### Tuning the minimum optical phonon frequency of Zr (hcp) by biaxial strain in the (0001) plane

At which biaxial strain in the (0001) plane does the minimum optical phonon frequency of Zr (hcp) reach 86 cm⁻¹, within 1 cm⁻¹? r2SCAN calculations in VASP are used to find out. The accessible settings are limited to -3.6, -2.4, -1.2 and 0 %.

We start at 0 % and obtain 90 cm⁻¹.

Since the first run, at the extreme setting, came out too high, the search can only move in one direction. -1.2 % comes next and gives 87 cm⁻¹.

This is within the tolerance, so the search ends after two runs.